Among 10 crystals that contain yttrium, the crystal with a band gap of 1.010 eV, within 0.090 eV, was searched for by calculating candidates individually with PBE in FLEUR. The geometries were taken from earlier relaxations performed with PBEsol. The candidates and their known mean atomic masses are listed in the table below.

| candidate | mean atomic mass (u) |
|---|---|
| Ca3Y3Sn2 (Pmmm) | 78 |
| YZrHf2 (P-6m2) | 134 |
| YAl3Ru2 (P6/mmm) | 62 |
| Y2TlP3 (P-6m2) | 79 |
| YGaN2 (P3m1) | 47 |
| YAs (rock salt) | 82 |
| Y2Al5InN8 (R-3m) | 34 |
| YF3 (P-3m1) | 36 |
| Y2SeO2 (I4/mmm) | 58 |
| YNbO4 (P-4m2) | 41 |

The selection relied on a trend seen in earlier results for crystals that contain yttrium, in which a higher mean atomic mass usually accompanies a smaller band gap.

1. Y2TlP3 was calculated first, with a band gap of 0.000 eV.
2. Since the value was too low, YAl3Ru2 was calculated next, its mean atomic mass of 62 u being lower. The result was 0.000 eV.
3. The result lies below the target. The next candidate, YGaN2, has a lower mean atomic mass (47 u) and gave 0.982 eV.

As the value lies within the tolerance, this is the crystal sought, found after three runs.